# Tuning the lattice parameter a of SrO (rock salt) through the pressure

At which pressure does the lattice parameter a of SrO (rock salt) reach 4.95 Å, within 0.01 Å? We answer this with calculations using AM05 in Quantum ESPRESSO. Settings in between cannot be run. The allowed settings are 0, 4, 8, 12 and 16 GPa.

A first run at 0 GPa gives 5.14 Å.

So far the result is too high. Since pressure usually shortens the lattice parameters, we move to 8 GPa. The result is 5.01 Å.

A straight line through the last two runs reaches the target at about 11.7 GPa. The nearest available setting is 12 GPa. It gives 4.96 Å.

The result agrees with 4.95 Å within the tolerance. The search ends after three runs.